## Selection of crystals of space group Fm-3m by effective hole mass

The search seeks, among 11 crystals of space group Fm-3m, one with an effective hole mass of 0.52 mₑ to within 0.09 mₑ, calculating each candidate in turn with mBJ in VASP 6.6.1. All structures are those obtained by prior relaxation with r2SCAN.

For each candidate, the band gap from earlier calculations is as follows.

```
candidate  band gap (eV)
Sr2TaInO6           5.59
Sr6BiSbN2           0.85
TiSnPb2O6           3.33
Cs3As               1.41
Ca2TiSnO6           4.16
Cs3Bi               1.10
Cs2TeCl6            3.23
Tl2SnCl6            3.19
Cs3Sb               1.55
Rb2KAsF6            5.82
Ba6AsPN2            0.68
```

Candidates are selected according to a trend among crystals of space group Fm-3m: earlier results show that a larger band gap mostly goes with a larger effective hole mass. For Cs2TeCl6, the first candidate, the effective hole mass comes out as 3.17 mₑ. The value is too high. Ba6AsPN2 is calculated next, because its band gap of 0.68 eV is smaller. The result is 0.51 mₑ. Ba6AsPN2 meets the target of 0.52 mₑ with 0.51 mₑ, after two runs.